### The pressure that gives TiSnPb2O6 (P4/mmm) a chosen lattice parameter c

At what pressure does TiSnPb2O6 (P4/mmm) have a lattice parameter c of 3.933 Å, within 0.004 Å? PBEsol runs in VASP are used to find out. Runs are possible only at 0, 4, 8 and 12 GPa.

Starting at 0 GPa yields 4.016 Å.
Because pressure usually shortens the lattice parameters, a value that is too high calls for a move toward 4 GPa. There the result is 3.985 Å.
From the last two runs, a linear estimate gives roughly 10.7 GPa. 12 GPa is the nearest setting on offer, and it yields 3.933 Å.
That is within the tolerance of the target, so the search ends.